# Search over biaxial strain in its plane for a set mean nearest-neighbour distance of Mg4I5Br3 (single layer)

Question: at which biaxial strain in its plane does the mean nearest-neighbour distance of Mg4I5Br3 (single layer) reach 2.815 Å, within 0.003 Å? Calculations with PBEsol in VASP 6.6.1 are used to find out. Runs can be done only at 0, +1.5, +3 and +4.5 %.

At 0 % the result is 2.773 Å. Current value too low. As stretching a crystal usually moves its atoms apart, +1.5 % is the setting to try now. It gives 2.789 Å. Drawing a straight line through the two latest results points to roughly +3.9 %. At +4.5 %, the nearest setting, the value is 2.821 Å. Since the target falls between +1.5 % and +4.5 %, the next run is at +3 %, between them: 2.805 Å. Between +3 % and +4.5 % the result passes 2.815 Å, yet both miss the tolerance. There is no setting in between. Best available: +4.5 %, giving 2.821 Å. By a straight line between the two, the target would be reached at roughly +3.9 %.